# Crystals of space group Cm that contain sulfur: selection by formation energy

Among 12 crystals of space group Cm that contain sulfur, one with a formation energy of -0.75 eV/atom (tolerance 0.02 eV/atom) is sought. Candidates are calculated one by one using PET-OMAD-S in UPET.

For guidance, the mean atomic mass of each candidate is known and tabulated here.

```
candidate    mean atomic mass (u)
In4Te2SeS                     103
Ge5Te3S2                       81
Zn2Cd2Te3S                     96
Zn3CdSeS3                      60
Ta2SbPS2                       96
Mg4TeS3                        40
MgCd3Se2S2                     73
Zn5HgSe2S4                     68
Au2HgSnSe3S                   123
ZnCd2Te2S                      96
TaNbSbPS2                      82
ZnCd4S5                        68
```

Among crystals of space group Cm that contain sulfur, a higher mean atomic mass has mostly gone with a higher formation energy in earlier results, and the search uses this to choose the next candidate.

Run 1: Mg4TeS3, -1.24 eV/atom. Below target. The next candidate, MgCd3Se2S2, has a higher mean atomic mass of 73 u and returns -0.76 eV/atom. The value agrees with -0.75 eV/atom within tolerance, which identifies this crystal as the one being searched for.